### Which biaxial strain in its plane yields the wanted work function in MoTe2 (single layer)

At what biaxial strain in its plane does the work function of MoTe2 (single layer) reach 4.92 eV, within 0.01 eV? Calculations with r2SCAN in VASP answer this. Only 0, +0.8, +1.6 and +3.2 % are open to calculation.

The first setting tried is 0 %. It yields 4.69 eV. The value from the first run is too low. That run used an extreme setting, so every remaining setting lies on one side. We try +1.6 % next and get 4.81 eV. A straight line through the last two results points to +3.07 %. The nearest setting we can use is +3.2 %. It gives 4.93 eV. This meets the target, 4.92 eV, within the tolerance. The search took three runs.